### Ga2BAs3 (P3m1): choosing the biaxial strain in the (0001) plane to reach a target minimum direct gap

We want to find the biaxial strain in the (0001) plane at which Ga2BAs3 (P3m1) has a minimum direct gap of 0.508 eV, give or take 0.010 eV. The runs use HSE06 in VASP. We took the structures as relaxed with PBE and did not relax them again. For this question the available settings are -1, 0, +1 and +2 %. Intermediate values cannot be run.

The first run, at −1 %, gives 0.651 eV.

Because the first run already sat at the end of the range and came out too high, every remaining setting lies on one side of it. We therefore continued with 0 % and obtained 0.581 eV.

The last two points, joined by a straight line, suggest about +1.0 %. We take the nearest available setting, +1 %, which gives 0.505 eV.

This meets the target of 0.508 eV within the tolerance, so no further runs are needed.